Tuning the volume per atom of Al3AsP2 (P3m1) by strain along [0001] under uniaxial stress

Target: a volume per atom of 21.376 Å³ for Al3AsP2 (P3m1), within 0.020 Å³. The setting varied is strain along [0001] under uniaxial stress, and the volume per atom is calculated with GFN1-xTB using tblite. Only the following settings can be checked: -1.5, -0.75, 0, +0.75 and +1.5 %.

First, at 0 %: 21.453 Å³. The value so far is too high. Since stretching a crystal usually gives it more volume, the next run moves to −1.5 %, which gives 21.276 Å³. On a linear estimate the target lies at about −0.65 %. Running at the nearest available setting, −0.75 %, yields 21.366 Å³. Since this is within tolerance, the search ends after three runs.